The aim is the share of In replaced by Al at which In2O3 (R-3c) has a band gap of 2.95 eV, within 0.30 eV. Runs with PBE0@PBE in GPAW 26.7.0 are used to find it. Before these calculations, all structures had been relaxed with PBE. The available settings are limited to 0, 25, 50, 75 and 100 %.

The first run, at 75 %, gives 5.92 eV. The value is above the target. To find the direction, a second run is made at 100 %, giving 8.41 eV. A linear estimate from the last two results puts the target near 45 %. The closest setting is 50 %, which gives 4.53 eV. A straight line through the last two runs reaches the target at about 30 %. The nearest available setting, 25 %, gives 3.77 eV. The last step went the right way but not far enough, so the next run is at 0 %. It gives 3.10 eV. This is within the tolerance. The search ends after five runs.